# Matching a required change in volume per atom within a set of bismuth-doped crystals

Among 15 bismuth-doped crystals, the search looks for one with a change in volume per atom of 4.12 %, within 0.20 %. Each candidate is calculated separately with SevenNet-l3i5 in SevenNet. Earlier calculations give the distance to the site's neighbours of each candidate, listed below.

| candidate | crystal structure | defect | mean distance to neighbours (Å) |
|---|---|---|---|
| Mg4Te3S | P3m1 | Bi-doped, cell of 32 atoms | 2.85 |
| SrO | rock salt | Bi-doped, cell of 32 atoms | 2.63 |
| Cu2HgSnSe4 | I-42m | Bi-doped, cell of 40 atoms | 2.79 |
| NaAlTeS | Pmm2 | Bi-doped, cell of 32 atoms | 2.73 |
| Li2PtSb | F-43m | Bi-doped, cell of 32 atoms | 2.85 |
| CdHgTeSe | R3m | Bi-doped, cell of 28 atoms | 2.89 |
| Si7Ge | R3 | Bi-doped, cell of 32 atoms | 2.77 |
| CaSe | rock salt | Bi-doped, cell of 32 atoms | 3.00 |
| Si2GeSn | P3m1 | Bi-doped, cell of 36 atoms | 2.70 |
| Sr4SnO6 | R-3c | Bi-doped, cell of 44 atoms | 2.26 |
| ZrHfSi2O8 | I-4m2 | Bi-doped, cell of 36 atoms | 2.04 |
| AlNi | CsCl type | Bi-doped, cell of 32 atoms | 2.72 |
| ZnBeO2 | P3m1 | Bi-doped, cell of 48 atoms | 2.26 |
| TaNb2C3 | P2/m | Bi-doped, cell of 24 atoms | 2.37 |
| TiCoSi | P-62m | Bi-doped, cell of 27 atoms | 2.70 |

Among bismuth-doped crystals, a larger distance to the site's neighbours mostly goes with a smaller change in volume per atom, according to earlier results. This guides the choice of candidates.

The search starts with Bi-doped Si2GeSn, which gives 0.95 %.

Since the value is below the target, a crystal with a smaller distance to the site's neighbours is chosen next. This is Bi-doped Sr4SnO6, at 2.26 Å, and it gives 1.72 %.

The result is too low, so the next candidate has a smaller distance to the site's neighbours: Bi-doped ZrHfSi2O8, with 2.04 Å. It gives 4.14 %.

At 4.14 %, Bi-doped ZrHfSi2O8 meets the target of 4.12 %. In total, three runs were needed.